The task is to find the share of As replaced by Sb at which BAs (zinc blende) has a heat capacity at 300 K of 18.31 J/(K·mol of atoms), within 0.08 J/(K·mol of atoms), using PBEsol calculations in VASP. Here the choice is restricted: a run can be set up at 0, 33.3, 66.7, 83.3 and 100 %, but nowhere else.

To begin with, a calculation at 0 % yields 17.18 J/(K·mol of atoms). A shortfall at the very edge of the range tells us where not to look. The search therefore continues on the one remaining side with 33.3 %, which returns 17.78 J/(K·mol of atoms). A straight line through the last two runs reaches the target at about 63 %. The nearest available setting is 66.7 %, which gives 18.28 J/(K·mol of atoms). That is within the tolerance, so the search ends after three runs.